## Na2VMn3O8 (R-3m): lattice parameter a against pressure

Problem: find the pressure for which the lattice parameter a of Na2VMn3O8 (R-3m) equals 5.8308 Å within a tolerance of 0.0050 Å. Calculations use PBEsol in VASP. Consider only 0, 2, 4 and 8 GPa, since runs at any other setting are not possible here.

The run at 0 GPa returns 5.9361 Å. The value so far is too high. Since pressure usually shortens the lattice parameters, the next setting is 2 GPa. It gives 5.9061 Å. The line through the two most recent results meets the target at roughly 7.0 GPa. Rounded to an available setting, this is 8 GPa, giving 5.8308 Å. This lies within the tolerance, and the search ends.